**Target electronic permittivity: a search among crystals of space group I4mm**

We are looking among 10 crystals of space group I4mm for one with an electronic permittivity of 4.3, give or take 0.1. Candidates are calculated one by one with PBE in VASP 6.6.1.

Here is the band gap of each candidate, taken from earlier calculations:

| candidate | band gap (eV) |
|---|---|
| BaTi2PbO6 | 2.116 |
| KLi2AuO2 | 2.692 |
| ScBiTeO2 | 0.595 |
| Sr2CaTi2O7 | 1.844 |
| HfTiPb2O6 | 2.311 |
| SrTi2PbO6 | 2.068 |
| BaSr3Cl4F4 | 5.759 |
| MgTi2PbO6 | 2.232 |
| YMgGaO4 | 3.013 |
| CaTi2PbO6 | 2.091 |

The choice is guided by earlier results for crystals of space group I4mm, where a larger band gap usually came with a lower electronic permittivity. First up is BaSr3Cl4F4, with an electronic permittivity of 2.9. We fell short, so the next pick has a smaller band gap. That is YMgGaO4, with 3.013 eV, giving 4.3. That matches the target of 4.3, and the search ends with this crystal.